The goal is the pressure at which RuO4 (P-43n) has an effective electron mass of 2.137 mₑ, to within 0.010 mₑ. Each run uses rev-vdW-DF2 in CP2K 2026.2. Before these calculations, each structure was relaxed with r2SCAN+D3(BJ). Calculations can be done for 0, 0.5, 1 and 2 GPa and for no other setting.

At 0 GPa, the result is 2.203 mₑ. The result is too high, and the first run sat at the edge of the range. So only one direction is left. Running 1 GPa gives 2.078 mₑ. Assuming a straight line through the last two runs, the target falls at about 0.53 GPa. The nearest setting, 0.5 GPa, gives 2.133 mₑ. The target is 2.137 mₑ, and this result lies within the tolerance. We stop here.

The runs, in the order they were carried out, are collected here.

| pressure (GPa) | electron mass (mₑ) |
|---|---|
| 0 | 2.203 |
| 1 | 2.078 |
| 0.5 | 2.133 |